### Adjusting the thickness of a film with (010) faces to set the ionisation energy of Ag2SO4 (Fddd)

The question was at which thickness of a film with (010) faces the ionisation energy of Ag2SO4 (Fddd) would reach 6.597 eV, within 0.010 eV. Calculations with r2SCAN in VASP 6.6.1 were used to answer it. Calculations could be performed at 5.7, 8.5, 11.3 and 14.2 Å, and at these settings alone.

A first run was made at 11.3 Å. It gave 6.388 eV.

As the result lay below the target and the direction was not yet known, a second run was made at 8.5 Å. This gave 6.392 eV.

Moving further in the same direction, to 5.7 Å, gave 6.591 eV, since the last step had not gone far enough.

This result met the target of 6.597 eV within the tolerance, which ended the search after three runs.